# A target formation energy among crystals that contain scandium

Among 10 crystals that contain scandium, the aim is to find one with a formation energy of -2.64 eV/atom, within 0.10 eV/atom, calculating one candidate at a time with PBE in VASP. Each candidate's mean atomic mass is known in advance, as the following table shows.

```
candidate       structure  mean atomic mass (u)
YScN2              P4/nmm                    40
Na3Sc3Ag6AsP5          P3                    60
SrCa3Sc2Ru2O12         R3                    35
Sc2GaInO6           P-6m2                    37
Y2Sc6CN             Fm-3m                    47
Sc4Zn3InCo4          Amm2                    61
Sc2Mn2N3Cl3         P-6m2                    35
LaScSi2O7              C2                    32
LuScO3                 R3                    54
Sc2NbCoO6            C2/m                    34
```

Earlier results for crystals that contain scandium show that those with a higher mean atomic mass mostly have a higher formation energy. This guides the choice among the candidates.

1. For Y2Sc6CN, the first candidate, the formation energy comes out as -0.32 eV/atom.
2. Since the value is too high, a crystal with a lower mean atomic mass is chosen next. This is LaScSi2O7, with 32 u, and it gives -3.19 eV/atom.
3. Too low a result points to a higher mean atomic mass, and Sc2GaInO6, at 37 u, is calculated next, yielding -2.53 eV/atom.
4. The result is too high, so the next candidate should have a lower mean atomic mass: Sc2Mn2N3Cl3, at 35 u, which gives -0.83 eV/atom.
5. The result for Sc2Mn2N3Cl3 moved away from the target, against the rule of thumb, so mean atomic mass is not all that counts. The search continues. Next comes Sc2NbCoO6, chosen for its lower mean atomic mass of 34 u because the last result was too high, and it yields -2.59 eV/atom.

The tolerance is satisfied, which identifies this crystal as the one the search was looking for.